Choosing from sheets that contain tellurium on the basis of electron affinity

Candidates are drawn from 14 sheets that contain tellurium, and for each in turn the electron affinity is calculated with rVV10 in the unnamed plane-wave code. The aim is a value of 4.79 eV, within 0.05 eV.

Values of the band gap from earlier calculations are given for each candidate in the table below.

```
candidate            form  band gap (eV)
SiBiTe3      single layer           1.32
PbAs2Te2Se2  single layer           0.59
ScInTe3      single layer           0.42
ThTe2I2          2 layers           0.92
Bi4Sb2Te9        2 layers           0.43
Bi2Te3       single layer           0.81
CoMoTeO6         2 layers           0.67
Al2GaTe3         2 layers           1.38
WMoTe3S          2 layers           0.97
MoTe4Br          2 layers           0.86
Bi4Sb2Te8S       2 layers           0.39
GeBiTe3          3 layers           0.29
Sn3TeSe8     single layer           0.37
GeSbTe3      single layer           0.64
```

Earlier results for sheets that contain tellurium show that those with a larger band gap mostly have a smaller electron affinity. This guides the choice of candidate. For Bi4Sb2Te9, the first candidate, the electron affinity comes out at 4.72 eV. With the result below the target, Bi4Sb2Te8S follows, having a band gap of 0.39 eV, which is smaller. Its result is 4.80 eV. That result is within the tolerance, and this crystal is therefore the one sought.